The question is at which strain along [1-100] under uniaxial stress the density of LiTaO3 (R3c) comes to 7.401 g/cm³ to within 0.007 g/cm³. It is answered by calculations with r2SCAN in VASP. Only the settings -1, 0, +1 and +2 % are available for the calculations.

Run 1, at −1 %, gives 7.487 g/cm³. The current result is too high. It is known that stretching a crystal usually lowers its density, so the search moves to 0 %, where the value is 7.443 g/cm³.

Estimate (straight line through the last two runs): about +1.0 %. Next run at +1 %, nearest available. Result: 7.399 g/cm³. This meets the target of 7.401 g/cm³ within the tolerance, and the search stops here.

The table below records every run in the sequence in which it was made.

| strain (%) | density (g/cm³) |
|---|---|
| −1 | 7.487 |
| 0 | 7.443 |
| 1 | 7.399 |